Target for Mg2AsI (R3m): a volume per atom of 31.314 Å³, within 0.030 Å³. I change the strain along [11-20] under uniaxial stress and calculate each setting with PBEsol in VASP 6.6.1. For this, I am restricted to runs at -3, -1.5, 0, +1.5 and +3 %.

The first run, at 0 %, gives 31.213 Å³.

Result is too low. From physics, stretching a crystal usually gives it more volume. Next I ran +1.5 %, and it gave 31.334 Å³.

Close enough to 31.314 Å³. Search done.

Exactly 31.314 Å³ would come at about +1.25 %, interpolating between runs.